Candidates: 14 crystals of space group Pm that contain sulfur. Target: a band gap of 2.072 eV, within 0.080 eV. Method SCAN, code VASP, one candidate per run. Before these calculations, all structures were relaxed with PBE. Each candidate's mean atomic mass is available in advance, as listed here.

```
candidate	mean atomic mass (u)
Nb2AlCoS2	56.0
BeCd2HgS4	70.3
TaVS5	56.0
Li2Al2SeS3	30.4
Cd2SeSO8	38.7
Ge2TeS	76.2
Nb2InCoS2	70.6
Cd2SeS	84.0
Li2Al2Se3S	42.1
ZrHfTi2S8	51.8
MgCdHg2Te3S	119.1
ReMoSbS2	93.6
ReMo3Sb2S4	84.6
Re3MoSb2S4	102.6
```

Earlier results for crystals of space group Pm that contain sulfur show that those with a higher mean atomic mass mostly have a smaller band gap. This guides the choice.

Run 1 is Ge2TeS. Its band gap is 0.211 eV.

Since the value is below the target, a candidate with a lower mean atomic mass follows: Li2Al2SeS3, at 30.4 u. Result: 2.096 eV.

The target of 2.072 eV is met by Li2Al2SeS3, at 2.096 eV, after two runs.